### Effect of biaxial strain in the (001) plane on the mean nearest-neighbour distance of Sc5Al2N7 (C2/m)

Calculations with PET-OMat-S in UPET were run to find the biaxial strain in the (001) plane that brings the mean nearest-neighbour distance of Sc5Al2N7 (C2/m) to 2.145 Å, within 0.002 Å. At present, runs can be set up at -1.5, -1, -0.5 and 0 % only.

At -1 %, the first run gives 2.142 Å.

So far the value is too low. Since stretching a crystal usually moves its atoms apart, the next setting lies on the side that corrects this, and -0.5 % gives 2.151 Å. Although 2.145 Å lies between the results for -1 % and -0.5 %, two neighbouring settings, neither is within the tolerance, and the search stops without a match. The nearer is -1 %, giving 2.142 Å. Linear interpolation between them reaches the target at about -0.83 %.